### Searching crystals of three elements for a chosen volume per atom

Which of 9 crystals of three elements has a volume per atom of 29.266 Å³, within 0.600 Å³? We calculate the volume per atom with N12 in VASP 6.6.1, one candidate at a time. Our starting point is the mean atomic mass of each candidate, listed below.

| candidate | structure | mean atomic mass (u) |
|---|---|---|
| Bi3As5Te6 | Pm | 126 |
| InAuO2 | P6_3/mmc | 86 |
| BaGeO3 | cubic perovskite | 52 |
| Pb2SO | Pmma | 116 |
| AlAuTe2 | I-42d | 120 |
| Ni3CuSn2 | P6/mmm | 80 |
| MgHgS2 | R-3m | 72 |
| BaMg2Sb2 | P-3m1 | 86 |
| Ba2SO | Pmma | 81 |

For crystals of three elements, earlier results link a higher mean atomic mass to a larger volume per atom in most cases. We let this steer the search.

For Pb2SO, our first candidate, the volume per atom is 21.294 Å³.

Since the value lies below the target, we move to a higher mean atomic mass and take Bi3As5Te6, at 126 u. It yields 29.264 Å³.

That value matches the target, 29.266 Å³, and the search ends after two runs.